I want the number of layers at which MoS2 (R3m) has a minimum direct gap of 1.879 eV, to within 0.010 eV. To find it, I run LDA calculations in CP2K 2026.2. Runs are only possible at 1, 2, 3 and 4 layers.

I start at 3 layers, which gives 1.682 eV.

The value is below the target. To learn which direction raises it, I run a second point at 4 layers and get 1.593 eV.

Since the last step went the wrong way, I reverse and calculate at 2 layers. The result is 1.772 eV.

The direction was right, the step too small, so I try 1 layer further on, which gives 1.880 eV.

That is close enough to the target of 1.879 eV, and I stop.